Finding a crystal with the required effective electron mass among crystals of space group Cc

Problem: which of the 11 crystals of space group Cc has an effective electron mass of 0.256 mₑ, to within 0.020 mₑ? The effective electron mass is calculated with r2SCAN in the unnamed code, one candidate at a time.

Earlier calculations give the band gap of each candidate, listed below.

<table>
<tr><th>candidate</th><th>band gap (eV)</th></tr>
<tr><td>Ca2MgS3</td><td>4.037</td></tr>
<tr><td>Cd3Se2S</td><td>1.176</td></tr>
<tr><td>BaSrIn2O5</td><td>1.487</td></tr>
<tr><td>GaCuSeS</td><td>0.903</td></tr>
<tr><td>Ga2InAsP2</td><td>1.338</td></tr>
<tr><td>GaCuSiO4</td><td>0.940</td></tr>
<tr><td>MgZnTeSe</td><td>2.372</td></tr>
<tr><td>HfSiN2O</td><td>4.161</td></tr>
<tr><td>GaInTeS2</td><td>2.123</td></tr>
<tr><td>CdSnAsP</td><td>0.347</td></tr>
<tr><td>Ge2SiN4</td><td>3.169</td></tr>
</table>

For crystals of space group Cc, earlier results show the effective electron mass is mostly larger where the band gap is larger. That points the way.

The first candidate is GaCuSeS. Its effective electron mass comes out at 0.126 mₑ.

The result is too low, so a crystal with a larger band gap comes next: Ga2InAsP2, with a band gap of 1.338 eV. It gives 0.087 mₑ.

Ga2InAsP2 does not follow the rule of thumb: its result lies further from the target. Other factors besides the band gap matter, and we continue. Since the value falls short of the target, we choose a larger band gap: GaInTeS2 (2.123 eV), which gives 0.269 mₑ.

The result agrees with the target of 0.256 mₑ within the tolerance, so this is the crystal sought.